### Pressure required for a given static permittivity of NaBr (rock salt)

This search looks for the pressure that gives NaBr (rock salt) a static permittivity of 5.20, allowing 0.10. All runs are done in VASP 6.6.1 with PBE. For this search, runs are limited to 0, 2, 4, 6 and 8 GPa.

A first calculation at 0 GPa gives 6.97. Because the starting setting lies at the edge of the range and its result is too high, the remaining settings all lie on one side. Of these, 2 GPa is run next and yields 5.85. By a linear estimate through the last two points, the target lies at about 3.2 GPa. The next run uses 4 GPa and yields 5.19. The value is within the tolerance. The search ends.

All runs are collected in the following table in chronological order.

| pressure (GPa) | static relative permittivity |
|---|---|
| 0 | 6.97 |
| 2 | 5.85 |
| 4 | 5.19 |